Among 16 crystals that contain indium, a crystal with a minimum direct gap of 2.1 eV, within 0.1 eV, is sought. Candidates are calculated one after another with RPBE, using VASP 6.6.1. For each candidate, the volume per atom has already been calculated. The values are as follows.

```
candidate     structure  volume per atom (Å³)
Sc5InN6            P2/m                  12.1
Al5InAs6           P31m                  25.0
InP         zinc blende                  27.2
Sc3In2N5         I4/mmm                  12.4
AlInAs2           P-4m2                  27.1
AlInO3         P6_3/mmc                  11.5
ScAl2InN4           R3m                  10.6
Al5InN6            P31m                  11.6
Al5InP6            P31m                  22.1
ScInN2             R-3m                  12.6
InFe2BiO6            R3                  12.6
Al2GaInSb4        P-4m2                  32.6
VInSi2O8          I-4m2                  10.7
AlInAsP            P3m1                  25.5
AlInAsP            Pmm2                  25.5
ScAl2InO6         I-42m                  10.2
```

Among crystals that contain indium, earlier results indicate that a larger volume per atom mostly goes with a smaller minimum direct gap. The search uses this as a guide. Beginning with AlInO3, the calculation yields a minimum direct gap of 2.4 eV. As the value is too high, a candidate with a larger volume per atom is selected, namely ScInN2, with 12.6 Å³. Its result is 2.2 eV. The result matches the target of 2.1 eV within the tolerance, so this crystal is the one sought, found after two runs.